### The volume per atom of ZrH2 (I4/mmm) as a function of pressure

At which pressure does ZrH2 (I4/mmm) reach a volume per atom of 8.269 Å³, within 0.030 Å³? We answer this with PBEsol calculations in Quantum ESPRESSO 7.5. The available settings are 0, 4, 8 and 12 GPa, and runs are limited to these.

First, at 0 GPa: 8.912 Å³.

The value so far is too high. Since pressure lowers the volume per atom, the next run uses 8 GPa, which gives 8.457 Å³.

Next, a linear estimate: about 11.3 GPa. The nearest available setting is 12 GPa, and it gives 8.265 Å³.

The target of 8.269 Å³ is thus met within the tolerance after three runs.

Below is every run from this study, in chronological order.

\begin{tabular}{lr}
\hline
pressure (GPa) & volume per atom (Å³) \\
\hline
0 & 8.912 \\
8 & 8.457 \\
12 & 8.265 \\
\hline
\end{tabular}